**Search among crystals that contain aluminium for a set band gap**

This entry records a search among 11 crystals that contain aluminium for one with a band gap of 1.694 eV, within 0.100 eV. Candidates are calculated one after another with r2SCAN+rVV10, using VASP. The geometries come from an earlier relaxation with PBE.

Known values of mean atomic mass for the candidates are as follows.

| candidate | mean atomic mass (u) |
|---|---|
| ScAlO3 (Cm) | 23.99 |
| GaAlN2 (P-4m2) | 31.18 |
| AlGaSbN (P3m1) | 58.12 |
| TaAlO4 (Cmc2_1) | 45.32 |
| Al6AsP5 (Pmm2) | 32.64 |
| Al5As3P2 (R3m) | 42.16 |
| ScAlN2 (R-3m) | 24.99 |
| Mn2AlCo (F-43m) | 48.95 |
| Al2GaInN4 (R3m) | 36.82 |
| Al2NiRu (Pmn2_1) | 53.43 |
| AlSn2 (I4/mmm) | 88.13 |

Among crystals that contain aluminium, a higher mean atomic mass has mostly gone with a smaller band gap in earlier results. The search uses this to pick the next candidate.

The first calculation, for AlGaSbN, gives a band gap of 0.000 eV.

The result falls short of the target, so a crystal with a lower mean atomic mass is needed. Al5As3P2, with 42.16 u, gives 1.688 eV.

This crystal is therefore the one that was looked for, and no further candidates need checking.